### Finding the pressure at which BaNa4N2 (I4_1/amd) reaches a target mean nearest-neighbour distance

The question is which pressure gives BaNa4N2 (I4_1/amd) a mean nearest-neighbour distance of 2.3976 Å, with a tolerance of 0.0070 Å. PW91 calculations in SIESTA settle it. The available settings are 0, 2, 4 and 6 GPa. No other setting can be run.

The first run, at 0 GPa, gives 2.4673 Å.

It is known that pressure usually brings the atoms closer together. Because the current value is too high, the next run used 2 GPa and obtained 2.4188 Å.

That moved toward the target without reaching it, so the search goes on to 6 GPa, which gives 2.3496 Å.

A linear estimate puts the target at roughly 3.2 GPa, so the next run is at 4 GPa, the closest setting. It gives 2.3820 Å.

Between the adjacent settings 2 GPa and 4 GPa the result crosses 2.3976 Å, but neither lands within the tolerance, so no available setting fits. The nearest result is 2.3820 Å, from 4 GPa. A straight line through both results meets the target at roughly 3.2 GPa.